Search over thickness of a film with (010) faces for ZrNi (Cmcm). Target mean nearest-neighbour distance: 2.6464 Å ± 0.0005 Å. Method MACE-MPA-0, program MACE. The available settings are 4.9, 9.9, 14.8 and 19.7 Å, and no others can be run.

The starting run, at 4.9 Å, yields 2.6273 Å.

Too low on the first run, which already used an extreme setting. The search can only continue on the opposite side. 9.9 Å gives 2.6424 Å.

Right direction, not far enough. Next run at 14.8 Å: 2.6466 Å.

Close enough to the target of 2.6464 Å. Search finished.